## Screening crystals of space group I-42d by density

We calculate the density of 12 crystals of space group I-42d one after the other with vdW-DF-cx in SIESTA 5.4.2, until a value lies within 0.10 g/cm³ of 5.13 g/cm³.

Known values of mean atomic mass for all candidates:

| candidate | mean atomic mass (u) |
|---|---|
| MgSiN2 | 20 |
| AlCuO2 | 31 |
| CdGeP2 | 62 |
| CuBSe2 | 58 |
| SiSn3 | 96 |
| MgGeP2 | 40 |
| GeS2 | 46 |
| SiSnAs2 | 74 |
| AlCuS2 | 39 |
| Ge2SiN4 | 33 |
| MgSnN2 | 43 |
| SiPbAs2 | 96 |

Among crystals of space group I-42d, a higher mean atomic mass has mostly gone with a higher density in earlier results, and the search uses this as a guide.

For AlCuS2, the first candidate, the density comes out at 3.45 g/cm³. Since the value is below the target, the next candidate has a higher mean atomic mass: SiSnAs2 at 74 u, giving 5.09 g/cm³. This value matches the target of 5.13 g/cm³ within the tolerance, so the search ends with this crystal.